Tuning the change in volume per atom of K2SiF6 (Fm-3m) by pressure

The aim is to find the pressure at which the change in volume per atom of K2SiF6 (Fm-3m) reaches −20.0 %, within 0.7 %. This is determined by calculations with PBEsol in Quantum ESPRESSO. No settings other than 3, 6, 9 and 12 GPa are accessible to calculation.

The first run, at 6 GPa, gives −15.7 %. With the value too high and the trend unknown, the next run is placed at 12 GPa, giving −23.0 %. Drawing a straight line through the two latest results gives about 9.5 GPa for the target. The run is made at 9 GPa, the nearest available setting, and yields −19.8 %. This result lies within the tolerance, and the search ended.